Picking one of the crystals of space group Cmc2_1 by its bulk modulus

The question here is which of 13 crystals of space group Cmc2_1 has a bulk modulus of 167.1 GPa, within 7.0 GPa, where the bulk modulus is calculated with PBEsol in VASP one candidate at a time.

Below is the mean nearest-neighbour distance of every candidate as obtained in earlier calculations.

| candidate | mean nearest-neighbour distance (Å) |
|---|---|
| RbKS3 | 2.531 |
| Ga3As2N | 2.130 |
| RbNaS3 | 2.484 |
| Si2P2O | 1.889 |
| TiSi2C3 | 1.905 |
| Cs2Se3 | 2.851 |
| CsRbS3 | 2.579 |
| Al3As2P | 2.399 |
| B3AsP2 | 1.967 |
| Si2SnC3 | 1.933 |
| Li2AgI3 | 2.747 |
| Li2S3 | 2.253 |
| Mg3Se2S | 2.488 |

Since earlier results for crystals of space group Cmc2_1 show that those with a larger mean nearest-neighbour distance mostly have a lower bulk modulus, we let the mean nearest-neighbour distance guide which candidate comes next.

The first candidate is Cs2Se3, and its bulk modulus comes out as 12.3 GPa. Below target. A candidate with a smaller mean nearest-neighbour distance is taken: Li2S3, mean nearest-neighbour distance = 2.253 Å, giving 28.5 GPa. Below target. The next choice is TiSi2C3, with a smaller mean nearest-neighbour distance of 1.905 Å. Its result is 198.3 GPa. A straight line through the last two results puts the target at a mean nearest-neighbour distance of about 1.969 Å. Of the remaining candidates, B3AsP2 comes nearest with 1.967 Å, and it gives 160.0 GPa. Drawing a straight line through the two latest results suggests a mean nearest-neighbour distance of roughly 1.956 Å. The closest remaining crystal is Si2SnC3, at 1.933 Å, which yields 191.3 GPa. The search ends here without a match. Going by the results so far and the rule that guided the search, the crystal we are after should have a mean nearest-neighbour distance between 1.933 Å and 1.967 Å, but none of the candidates we have not yet tried falls in that range. The closest result came from B3AsP2, at 160.0 GPa.